The aim was to find the pressure at which the density of LaFeSi (P4/nmm) reached 6.9 g/cm³, within 0.1 g/cm³. This was determined by calculations with PBEsol in the unnamed plane-wave code. At no setting other than 0, 5, 10 and 15 GPa was a run possible.

Starting at 0 GPa, the calculation returned 6.4 g/cm³. It was known that pressure raises the density. As the value was too low, 5 GPa was chosen next, and it gave 6.9 g/cm³. This lay within the tolerance, and no further settings were tried.